Finding a crystal with a target density among crystals that contain molybdenum

We search 8 crystals that contain molybdenum for a density of 10.9 g/cm³, allowing 0.1 g/cm³. The density of each candidate is computed separately with TPSS in VASP 6.6.1. The mean atomic masses of the candidates, known in advance, are:

```
candidate           mean atomic mass (u)
MoN (P6_3mc)                          55
MoO2 (P4_2/mnm)                       43
TaNb2Mo3 (P4/mmm)                    109
Ti2TaMo3 (P4/mmm)                     94
MoN (rock salt)                       55
NiMo3 (Cu3Au type)                    87
TaMoN2 (Pmm2)                         76
TiMoN (P3m1)                          53
```

Among crystals that contain molybdenum, a higher mean atomic mass has mostly gone with a higher density in earlier results, and the search uses this as a guide.

The first result, for NiMo3, is 10.0 g/cm³.

The value is short of the target, so we pick Ti2TaMo3, whose mean atomic mass is higher at 94 u. The calculation gives 9.8 g/cm³.

Against the rule of thumb, Ti2TaMo3 took the value further from the target. The mean atomic mass alone does not decide the outcome, and we go on. To raise the value, the next candidate has a higher mean atomic mass. This is TaNb2Mo3 at 109 u, giving 10.9 g/cm³.

This crystal falls within the tolerance and is therefore the match. The search took three runs.